Exercise: at which biaxial strain in the (0001) plane does the minimum direct gap of MoSn2 (P6_222) reach 0.302 eV, within 0.008 eV? We answer this with PBE calculations in VASP 6.6.1. Consider only -1.6, -0.8, 0, +0.8 and +1.6 %, since runs at any other setting are not possible here.

At -1.6 %, the calculation yields 0.406 eV. The first value is too high, and it was obtained at an end of the range. Only one direction is left. Setting 0 % gives 0.318 eV. The change was in the right direction but insufficient. Continuing to +0.8 % gives 0.278 eV. The target 0.302 eV is bracketed by the adjacent settings 0 % and +0.8 %, but no setting gives a result within the tolerance. Of the two, 0 % is closer, at 0.318 eV. A linear estimate places the target at about +0.32 %.